At which share of Si replaced by C does the density of Si (C2/m) reach 3.11 g/cm³, within 0.06 g/cm³? I answer this with PBEsol calculations in SIESTA. Only the following settings can be used for a run: 0, 12.5, 50, 75 and 100 %.

The first run, at 12.5 %, gives 2.42 g/cm³.

The value is below the target. With a single run I cannot tell which direction raises it, so I try 75 % next and get 3.13 g/cm³.

The search is complete after two runs, as the result falls within the tolerance.